Goal of this search: an in-plane stress of 17.91 GPa for TaN (WC type), with a tolerance of 2.00 GPa. The setting varied is biaxial strain in the (0001) plane. Calculations use PBE in SIESTA. Only a limited set of settings is available. It consists of -2.4, -1.2, +1.2 and +2.4 %.

The first run, at −1.2 %, gives −10.08 GPa. Our value is too low. Because more stretching needs more tensile stress, the search moves toward +2.4 %. That run gives 17.29 GPa. Close enough. The target of 17.91 GPa is reached, and the search ends after two runs.